### Locating the strain along [100] under uniaxial stress that sets the density of Mg2Pb3Se5 (I4/mmm)

The question was at which strain along [100] under uniaxial stress the density of Mg2Pb3Se5 (I4/mmm) comes to 6.572 g/cm³, within 0.004 g/cm³. We answered it with PBE calculations in VASP. The accessible settings are restricted to -1.6, -0.8, 0, +0.8 and +1.6 %.

The starting point was -1.6 %, which gave 6.619 g/cm³. So far the result is too high. It is known that stretching a crystal usually lowers its density. The search therefore moves to -0.8 %. There the value is 6.596 g/cm³. A straight line through the last two runs reaches the target at about +0.03 %. The nearest available setting is 0 %, which gave 6.573 g/cm³. This meets the tolerance. In total, the search required three runs.